## The maximum gap near the Fermi level across point defects in crystals that contain cadmium: a search for a set value

The aim is to identify, among 16 point defects in crystals that contain cadmium, a crystal whose maximum gap near the Fermi level is 1.73 eV within 0.06 eV. Candidates are calculated sequentially with r2SCAN, using VASP.

Values of distance to the site's neighbours for the candidates, as obtained in earlier calculations, are collected below.

```
candidate   crystal structure                            defect  mean distance to neighbours (Å)
MgCd5S6                  P3m1        As-doped, cell of 36 atoms                           2.5903
In2CdO4                spinel        Ga-doped, cell of 56 atoms                           2.0361
CdPbTeSe                  R3m                            25% Cl                           3.1068
MgIn4CdS8               F-43m                          12.5% Zn                           2.5379
Cd2SeS                   P3m1                          6.25% Ga                           2.3903
Cd2HgSeS2                P3m1        Mn-doped, cell of 24 atoms                           2.4790
HgCdTe2                 P-4m2        Bi-doped, cell of 32 atoms                           3.0483
CdZnS2                  P-4m2                          12.5% In                           2.5531
SrCd2AsP                 P4mm        Au-doped, cell of 30 atoms                           3.0785
ZnCd3Te4                P-43m        Ga-doped, cell of 32 atoms                           2.7829
Cd3TeSe2               P6_3mc        Ag-doped, cell of 36 atoms                           2.6588
MgCd4Te4Se                 Cm                            25% Sb                           2.8295
MgCdS2                   R-3m        Al-doped, cell of 28 atoms                           2.5180
Na2CdSiO4              C222_1        Ga-doped, cell of 32 atoms                           1.8450
ZnCd4Se5                I-4m2                             20% P                           2.5504
CdH2O2                      –  N-doped, sheet, cell of 35 atoms                           1.0240
```

Within point defects in crystals that contain cadmium, earlier results associate a larger distance to the site's neighbours mostly with a smaller maximum gap near the Fermi level, which guides the choice.

For the first candidate, MgIn4CdS8 with 12.5% Zn, the maximum gap near the Fermi level comes out as 1.95 eV.

This is above the target, so a crystal with a larger distance to the site's neighbours is taken next: Ag-doped Cd3TeSe2, with a distance to the site's neighbours of 2.6588 Å. It gives 0.59 eV.

This is below the target, so a crystal with a smaller distance to the site's neighbours is taken next: CdZnS2 with 12.5% In, with a distance to the site's neighbours of 2.5531 Å. It gives 1.75 eV.

With this result the target of 1.73 eV is met within the tolerance, and the search among the crystals ends here.